We look for the share of Bi replaced by Mg that brings the volume per atom of LiBi (P4/mmm) to 23.00 Å³, within 0.20 Å³, using r2SCAN calculations in the unnamed plane-wave code. Each candidate setting must come from this list: 0, 25, 50, 75 and 100 %.

A first calculation at 50 % yields 20.94 Å³. The value falls short, but a single point gives no direction. A second run at 25 % yields 22.92 Å³. That meets the target of 23.00 Å³ within the tolerance, so no further runs are needed.